Using VASP and r2SCAN, we sought the pressure at which the volume per atom of Ge5Sn (Cm) comes to 24.172 Å³, with a tolerance of 0.030 Å³. We can run at 0.5, 1, 1.5 and 2 GPa and at no other setting.

Starting at 2 GPa, we obtain 24.021 Å³.

The current value is too low. Pressure lowers the volume per atom, so 1.5 GPa is the next choice, and it gives 24.192 Å³. The result is within tolerance, which ends the search after two runs.